The aim is to find the strain along [110] under uniaxial stress that brings the density of Hf2SiSnO8 (I-4m2) to 7.34 g/cm³, within a tolerance of 0.01 g/cm³. The calculations are carried out with PET-OMAD-S in UPET 0.3.1. No settings other than -2.4, -1.2, 0, +1.2 and +2.4 % could be computed in this series.

Starting at -2.4 %, the calculation yielded 7.43 g/cm³. The present result is too high, and because stretching a crystal usually lowers its density, the appropriate side of the range is clear. The next run, at 0 %, returned 7.38 g/cm³.

A linear estimate from the last two results places the target near +1.9 %. The run at +2.4 %, the closest setting available, gave 7.34 g/cm³. The target is thus met within the tolerance, and the search concludes.